Search among crystals that contain selenium for a chosen mean nearest-neighbour distance

Question: which of 8 crystals that contain selenium has a mean nearest-neighbour distance of 2.6210 Å, within 0.0100 Å? Method: PBE+D3(BJ) in VASP, one candidate per run. The mean atomic mass is available for all candidates before the search. The list follows.

```
candidate           mean atomic mass (u)
GaIn3Se4 (P3m1)                       91
Fe3Te2Se (P4mm)                       84
VSn3SeS7 (P3m1)                       59
CdSe3N (C2/m)                         73
Nb3VSe8 (P3m1)                        80
Sn2TeSe2S (Cm)                        93
ZrHf2Se6 (P-3m1)                     102
BiSbTe2Se (P2_1/m)                   133
```

Earlier results for crystals that contain selenium show that a higher mean atomic mass mostly goes with a larger mean nearest-neighbour distance. This guides the choice of candidates.

The search starts with ZrHf2Se6. The result is 2.6729 Å.

Above the target. The search turns to Sn2TeSe2S, whose mean atomic mass is 93 u, a lower value. Its result is 2.7142 Å.

The result for Sn2TeSe2S moved away from the target, against the rule of thumb. The mean atomic mass is not all that counts. Since the value is too high, the next choice is Fe3Te2Se, whose mean atomic mass is lower at 84 u. The result is 2.4713 Å.

A linear estimate from the last two results gives a mean atomic mass of about 90 u. The closest remaining candidate is GaIn3Se4, at 91 u. The result is 2.6161 Å.

The search ends with this crystal, after four runs. Its result is within the tolerance.